Which of 10 crystals of three elements has a mean nearest-neighbour distance of 2.6135 Å, within 0.0200 Å? The mean nearest-neighbour distance was calculated for one candidate at a time with PBE+D3(BJ) in the unnamed code. The mean atomic mass is available for all candidates and is tabulated here.

```
candidate  structure  mean atomic mass (u)
TaSnSe4         P2/m                   103
CrMoSe6           Pm                    78
CuScO2        P4/mmm                    35
BiSbCl            Cm                   122
WMoS4             Pm                    68
Zr4Se3S5          Pm                    64
HfSeS           C2/m                    97
Sb4Te3S3        C2/m                    97
Hf2CS2        I4/mmm                    87
SiSnSb2          R3m                    98
```

The selection is guided by earlier results for crystals of three elements: in these, a higher mean atomic mass mostly goes with a larger mean nearest-neighbour distance.

A first calculation on WMoS4 yields 2.4018 Å.

To raise the result, a candidate with a higher mean atomic mass is needed. Hf2CS2, at 87 u, gives 2.3722 Å.

Contrary to the rule of thumb, the result for Hf2CS2 moved away from the target, so the mean atomic mass is evidently not the only factor. The search continues. The next candidate is TaSnSe4, selected for its higher mean atomic mass of 103 u, since the previous value was too low. Its result is 2.6192 Å.

This is the crystal that was looked for, and the search concludes after three runs.